Which of 12 crystals of space group P31m has a mean nearest-neighbour distance of 2.485 Å, within 0.030 Å? To answer this, the mean nearest-neighbour distance is computed with r2SCAN, using VASP 6.6.1, for one candidate at a time.

For all candidates, the mean atomic mass is available in advance, as shown below.

| candidate | mean atomic mass (u) |
|---|---|
| Ga3B2SbAs3N3 | 51.61 |
| Zn6P3IBr2 | 64.33 |
| Cd6Te5Se | 115.95 |
| AlGa5N6 | 38.30 |
| Ta5NbC3 | 114.85 |
| SiSn5C6 | 57.81 |
| Cd3Te2Se | 111.90 |
| Al6As5N | 45.88 |
| PtBi2 | 204.35 |
| TaNbC | 95.29 |
| Mg3Si2GeAs6 | 54.27 |
| Ta2WMo3C3N3 | 75.97 |

For crystals of space group P31m, earlier results show a general trend: where the mean atomic mass is higher, the mean nearest-neighbour distance is mostly larger. This trend guides the choice. The search begins with AlGa5N6, and the calculation gives 1.923 Å. Because the last result is too low, the search moves to a crystal with a higher mean atomic mass, namely Cd6Te5Se (115.95 u). The result is 2.765 Å. From the last two results, a linear estimate puts the target at a mean atomic mass of about 90.13 u. The best match among the remaining candidates is TaNbC, with 95.29 u. It gives 2.182 Å. The last two results, joined by a straight line, indicate a mean atomic mass of about 106.03 u. The next candidate is therefore Cd3Te2Se, whose mean atomic mass of 111.90 u is closest, and the calculation gives 2.735 Å. The search ended without a match. Judging from the results so far and the rule that guided the search, the sought crystal should have a mean atomic mass between 95.29 u and 111.90 u, but none of the untried candidates falls in that range. The closest result, 2.735 Å, belonged to Cd3Te2Se.